**A target minimum direct gap among crystals of space group R3m that contain sulfur**

Calculations with PBE in Quantum ESPRESSO 7.5 search 13 crystals of space group R3m that contain sulfur for a minimum direct gap of 1.41 eV, within 0.07 eV. One candidate is calculated at a time. Earlier calculations provide the formation energy of all candidates. They are collected in the table below.

\begin{tabular}{lr}
\hline
candidate & formation energy (eV/atom) \\
\hline
Sn4PbTe4S & -0.332 \\
SnPb4SeS4 & -0.526 \\
BaMgTeS & -1.402 \\
NaBS2 & -0.309 \\
KBS2 & -0.234 \\
GeSn4Te4S & -0.255 \\
Zn2Cd3S5 & -0.682 \\
KNbS3 & -0.992 \\
Mg2SeS & -1.333 \\
LiBS2 & -0.537 \\
Zn5Te4S & -0.484 \\
Mg3Zn4Se5S2 & -0.962 \\
ZnS & -0.830 \\
\hline
\end{tabular}

For crystals of space group R3m that contain sulfur, earlier results link a higher formation energy with a smaller minimum direct gap in most cases. The choice of the next candidate followed this rule.

1. The search begins with Zn5Te4S, which gives 0.50 eV.
2. This is too low. A crystal with a lower formation energy is next. This is Mg3Zn4Se5S2, with a formation energy of -0.962 eV/atom. It gives 1.45 eV.

This is the crystal that was looked for. No further crystals were checked.